This entry searches 11 crystals with the cubic perovskite structure for a minimum direct gap of 3.39 eV, allowing a deviation of 0.10 eV. Each candidate is calculated separately with RPBE in SIESTA 5.4.2. Listed below is the volume per atom of each candidate, as found in earlier calculations.

| candidate | volume per atom (Å³) |
|---|---|
| SrZrO3 | 14.91 |
| PbZrO3 | 14.96 |
| NaCaF3 | 17.98 |
| CaZrO3 | 14.45 |
| SrSnO3 | 14.51 |
| SrHfO3 | 14.55 |
| BaTiO3 | 13.34 |
| KZnF3 | 14.93 |
| KCaF3 | 18.85 |
| ZrSnO3 | 14.82 |
| BaZrO3 | 15.47 |

Within crystals with the cubic perovskite structure, earlier calculations show that a larger minimum direct gap mostly accompanies a larger volume per atom. Candidates are chosen with this in mind.

The search begins with NaCaF3. Its minimum direct gap is calculated to be 5.31 eV.

Since the value is too high, BaZrO3 is calculated next, its volume per atom (15.47 Å³) being smaller. The result is 3.35 eV.

This crystal is the one sought, and the search concludes after two runs.